The task is to find, among 10 crystals that contain oxygen, one whose minimum direct gap is 3.59 eV within 0.09 eV. The minimum direct gap comes from HSEsol calculations in VASP, run for one candidate at a time. These runs start from structures that had already been relaxed with r2SCAN+D3(BJ).

For each candidate the mean atomic mass is already available, as listed here.

| candidate | mean atomic mass (u) |
|---|---|
| SnO (Pmn2_1) | 67.35 |
| CaHg2SnO5 (P3m1) | 71.11 |
| ScHO2 (Cmc2_1) | 19.49 |
| Mg2CdSn5O8 (Pm) | 55.16 |
| ZnCdSnO3 (P4mm) | 57.42 |
| RuO4 (C2/c) | 33.01 |
| SnO (P4/nmm) | 67.35 |
| Cd2SO4 (P2/c) | 45.84 |
| V2O5 (Pmmn) | 25.98 |
| MgCdSnO3 (P4mm) | 50.57 |

In earlier results for crystals that contain oxygen, the mean atomic mass and the minimum direct gap mostly move in opposite directions. A higher mean atomic mass therefore points to a smaller minimum direct gap, and that guides the choice.

The search begins with Cd2SO4, which gives 3.45 eV. Since the value falls short, a candidate with a lower mean atomic mass comes next. That is V2O5 (25.98 u), which gives 3.57 eV. The value is acceptably close to 3.59 eV, which makes this crystal the answer.